The aim here is to find the biaxial strain in the (0001) plane at which the minimum direct gap of CdPSe3 (R-3) reaches 2.058 eV, within 0.020 eV. This is done with calculations using r2SCAN+D3(BJ) in VASP. It should be kept in mind that runs are possible only at -2, -1, 0, +1 and +2 %.

The first run, at +1 %, gives 1.876 eV. The result lies below the target, but with only one run it is not clear which way to move. A second run at 0 % gives 1.974 eV. Drawing a straight line through the last two results puts the target at about -0.9 %. The closest available setting is -1 %, and there the value is 2.068 eV. Since this lies within the tolerance, no further runs are needed.

The following table gathers every run from this section, listed in the order they were made.

| strain (%) | minimum direct gap (eV) |
|---|---|
| 1 | 1.876 |
| 0 | 1.974 |
| -1 | 2.068 |